At which strain along [001] under uniaxial stress does the transverse strain of Re2Mo2Se7S (Cm) come to −0.41 %, within 0.04 %? We answer this with r2SCAN+D3(BJ) calculations in VASP. Calculations can be run at -1.6, -0.8, +0.8 and +1.6 % and at no other settings.

The first result, at −1.6 %, is 0.42 %. So far the result is too high, and a crystal that is stretched in one direction usually shrinks across it. The search therefore moves to +0.8 %, giving −0.22 %. A straight line through the last two results meets the target at about +1.51 %, so we run at the nearest available setting, +1.6 %, and get −0.42 %. That lies within tolerance of the target of −0.41 %. The search ends after three runs.